Task: among 9 crystals that contain antimony, find one with a density of 7.31 g/cm³ ± 0.20 g/cm³. Candidates are calculated one by one with PBEsol in the unnamed code. Candidates and their mean atomic masses, known in advance:

| candidate | structure | mean atomic mass (u) |
|---|---|---|
| GaSb | zinc blende | 95.7 |
| Mg2SbCl | R-3m | 51.5 |
| Ga8Sb5As3 | R3m | 87.0 |
| Ba3SbP | P1 | 112.9 |
| GaSb3 | Fm-3m | 108.8 |
| InSb | CsCl type | 118.3 |
| K3Sb | P6_3/mmc | 59.8 |
| PtSb2 | I4/mmm | 146.2 |
| In2Sb | P6_3/mmc | 117.1 |

In earlier results for crystals that contain antimony, the density is mostly higher where the mean atomic mass is higher. This was taken as a guide for the search among crystals that contain antimony. First run, Ga8Sb5As3: density 5.49 g/cm³. To raise the value, GaSb3 is calculated (mean atomic mass 108.8 u, higher): 7.45 g/cm³. With this result the search ends, since this crystal is the one being looked for.